This section describes a search for the thickness of a film with (0001) faces that brings the mean nearest-neighbour distance of TiNiO3 (R-3) to 1.867 Å, with a tolerance of 0.003 Å. All runs use PET-OMat-S in UPET. The available settings are limited to 4.6, 9.2, 13.8 and 18.4 Å, and no runs are possible at other values.

The search is started at 4.6 Å, where 1.827 Å is found.

The first run was made at the extreme setting of the range, and the value obtained there was too low. Only settings on one side remain, so 13.8 Å is run next. It gives 1.882 Å.

Between 4.6 Å and 13.8 Å, where the target is known to lie, a run at 9.2 Å is made and gives 1.869 Å.

The search therefore ends, the target of 1.867 Å having been reached within the tolerance after three runs.